This section searches 9 sheets that contain chlorine for an electron affinity of 2.7 eV, with a tolerance of 0.1 eV. The calculations use r2SCAN+D3(BJ) in GPAW 26.7.0 and proceed candidate by candidate. The calculations start from structures relaxed with another method, PBE+D3(BJ).

Earlier calculations give the band gap of every candidate. These values are collected in the following table.

```
candidate	form	band gap (eV)
CuCl2	3 layers	0.711
CdCl2	2 layers	4.378
MgZnCl4	2 layers	5.190
CaCl2	parallel, Cl over a deeper Cl	6.097
ZnCl2	5 layers	4.513
ZnCdCl4	2 layers	4.556
CaCdCl4	2 layers	4.613
Mg2ZnCl6	single layer	5.804
Al2PCl	single layer	0.943
```

Among sheets that contain chlorine, a larger band gap has in earlier results mostly gone together with a smaller electron affinity. The search draws on this tendency.

The search starts with CuCl2. The result is 6.4 eV.

The result exceeds the target. We therefore turn to CaCl2, whose band gap of 6.097 eV is larger. Its value is 2.3 eV.

Through the two latest results we draw a straight line, which meets the target near a band gap of 5.572 eV. We take Mg2ZnCl6, with 5.804 eV, and obtain 2.7 eV.

This meets the target of 2.7 eV within the tolerance. The crystal sought has been found after three runs.